This search varies the thickness of a film with (11-20) faces for SrCdSnH2 (P3m1). The target ionisation energy is 4.274 eV, within 0.010 eV. Each run is a calculation with PBEsol in VASP 6.6.1. Runs are possible only at 7.1, 9.5, 11.9 and 14.2 Å.

The first run, at 9.5 Å, gives 4.323 eV. This is too high. The direction is not yet known, so a second run is made at 14.2 Å. It gives 4.131 eV. The target lies between the results at 9.5 Å and 14.2 Å. The next run is at 11.9 Å, between them. It gives 4.271 eV. This lies within the tolerance. The search is complete after three runs.